**ZnCdSe2 (P6_3mc): locating the biaxial strain in the (0001) plane that yields a chosen density**

Target for this series: a density of 5.327 g/cm³ for ZnCdSe2 (P6_3mc), within 0.020 g/cm³, by adjusting the biaxial strain in the (0001) plane. Calculations are done with PBEsol in VASP. Only the settings -3, -1.5, 0, +1.5 and +3 % were available for the calculations.

The initial run at 0 % returned 5.523 g/cm³.

The present result is too high, and because stretching a crystal usually lowers its density, the appropriate side of the range is clear. The next run, at +3 %, returned 5.321 g/cm³.

The result agrees with the target of 5.327 g/cm³ within the tolerance, so no further runs are needed. The search took two runs.